The aim is to find which of 15 films that contain manganese has a net spin moment per atom of 1.07 μB, within 0.04 μB, calculating one candidate at a time with AM05 in SIESTA 5.4.2. Before these calculations, all structures were relaxed with PBEsol. Listed here is density of states near the Fermi level for the candidates, as found in earlier calculations.

```
candidate,crystal structure,film,DOS within 0.2 eV of the Fermi level (states/eV per atom)
MnFeCo2Ni2Pt2(110),–,"8 Å, Fe at the surface",1.1
Mn2AsP(010),Pmc2_1,11.8 Å,0.6
MnInNi2(110),Heusler,8.4 Å,0.7
MnCoNiPt(110),–,"8 Å, Mn at the surface",1.2
MnNiTe2(11-20),R-3m,5.7 Å,0.5
LaMnSi(100),P4/nmm,10.0 Å,0.8
Nb2MnCrP2(100),Pmn2_1,7.0 Å,0.9
MnCo(001),–,"8 Å, Mn at the surface",2.0
NbMnO4(100),I-4m2,5.8 Å,0.1
MnFeTe2(10-10),P-3m1,3.5 Å,1.2
MnAs(001),Pnma,11.9 Å,0.7
MnSi(001),P2_13,8.9 Å,0.6
MnCo2Ni2Pt2W(110),–,"8 Å, W at the surface",1.2
MnCo2Ni2CuPt2(110),–,"8 Å, Cu at the surface",1.2
RbMnTe2(100),I-4m2,8.6 Å,0.4
```

The choice of candidates draws on earlier results for films that contain manganese, in which those with a higher density of states near the Fermi level mostly show a larger net spin moment per atom.

1. For the first candidate, MnFeCo2Ni2Pt2(110), the net spin moment per atom comes out at 1.46 μB.
2. Since the result is above the target, MnInNi2(110) is chosen next for its lower density of states near the Fermi level of 0.7 states/eV per atom. Its result is 1.08 μB.

That matches 1.07 μB closely enough, so the search stops after two runs.